The strain along [110] under uniaxial stress at which the mean nearest-neighbour distance of ZrFe2 (cubic Laves) equals 2.545 Å, to within 0.002 Å, is found by calculations in LAMMPS with EAM. The calculations are restricted to the settings -2.25, -1.5, -0.75 and 0 %.

The first run, at 0 %, gives 2.579 Å. The current result is too high. It is known that stretching a crystal usually moves its atoms apart. The search therefore moves to -0.75 %, which yields 2.568 Å. The linear estimate from the last two runs is about -2.32 %. The next run is at the nearest setting, -2.25 %, and gives 2.546 Å. This meets the target 2.545 Å within the tolerance. The search ends, having taken three runs.